A target density among crystals that contain sulfur

Which of 15 crystals that contain sulfur has a density of 4.037 g/cm³, within 0.090 g/cm³? We calculate the density for one candidate at a time, with PBEsol+D3 in GPAW.

The mean atomic mass needs no new calculation. The table shows it for each candidate.

| candidate | structure | mean atomic mass (u) |
|---|---|---|
| Na3SbS4 | I-43m | 39.9 |
| GaBiS3 | R3c | 75.0 |
| In2SeS | R3m | 85.2 |
| Ba4SeS3 | Pm-3m | 90.6 |
| GaS | P6_3/mmc | 50.9 |
| GaS | R-3m | 50.9 |
| TeSO6 | R-3 | 32.0 |
| Mg4Te2SeS | P-42m | 57.9 |
| ZnIn4CdS8 | F-43m | 63.8 |
| Ga4Se3S | P3m1 | 68.5 |
| Ga4SeS3 | P3m1 | 56.8 |
| ZnAl2S4 | spinel | 35.4 |
| Ga2CdS4 | spinel | 54.3 |
| Zn4Te2SeS | P-42m | 78.5 |
| AlBiS3 | R3c | 66.4 |

Earlier results for crystals that contain sulfur show that those with a higher mean atomic mass mostly have a higher density. We use this to guide the choice. The search begins with Na3SbS4, at a density of 3.027 g/cm³. This is too low. So we pick a crystal with a higher mean atomic mass: Ga4SeS3, with 56.8 u. It gives 4.346 g/cm³. The last two results give a linear estimate: a mean atomic mass of about 52.8 u. We take Ga2CdS4, at 54.3 u, as the nearest remaining candidate. It gives 4.626 g/cm³. Against expectation, Ga2CdS4 takes us further from the target. Other factors besides the mean atomic mass matter. We keep searching. We need a lower value, so we move to a lower mean atomic mass. GaS (P6_3/mmc) has 50.9 u and gives 4.017 g/cm³. So this crystal is the one we want. The search ends.